For Li6MnCoN4 (I222), we search for the biaxial strain in the (001) plane that gives a volume per atom of 8.918 Å³ within 0.020 Å³. The calculations use PET-OMat-S in UPET. The available settings are -1.5, -0.75, 0, +0.75 and +1.5 %, and no others.

The first run, at +0.75 %, gives 9.154 Å³.

The value so far is too high. Since stretching a crystal usually gives it more volume, the next run moves to 0 %, which gives 9.031 Å³.

A straight line through the two latest results crosses the target near -0.69 %. We therefore calculate at -0.75 %, the nearest setting, and get 8.907 Å³.

This lies within the tolerance of the target, so the search ends.